Among 15 crystals that contain gallium, we look for a formation energy of −0.29 eV/atom within 0.02 eV/atom. Candidates are run one after another, with LDA in GPAW 26.7.0.

Earlier calculations provide the following values of mean nearest-neighbour distance for the candidates.

| candidate | mean nearest-neighbour distance (Å) |
|---|---|
| GaCuSe2 (I-42d) | 2.37 |
| GaAuS2 (I-42d) | 2.34 |
| GaAs (NiAs type) | 2.65 |
| Ga4Fe2WMoGe4 (I-42m) | 2.50 |
| Al5GaP2N4 (P31m) | 1.96 |
| GaSe (R-3m) | 2.43 |
| GaAl3As4 (Cm) | 2.44 |
| GaInN2 (I-42d) | 2.00 |
| GaAgSe2 (I-42d) | 2.45 |
| AlGa2InAs4 (Cm) | 2.45 |
| Ga4SbP3 (P-43m) | 2.40 |
| AlGa3In2As6 (Cm) | 2.46 |
| TaGaCu2 (Heusler) | 2.59 |
| AlGaNi2 (Heusler) | 2.46 |
| Ga2In2SbAs2P (Pmm2) | 2.48 |

Earlier results for crystals that contain gallium show that a larger mean nearest-neighbour distance mostly goes with a higher formation energy. This guides the choice. The search begins with Ga2In2SbAs2P. The result is −0.20 eV/atom. Above target. Ga4SbP3 has a smaller mean nearest-neighbour distance, 2.40 Å, and gives −0.28 eV/atom. That is the crystal we were after. The search ends.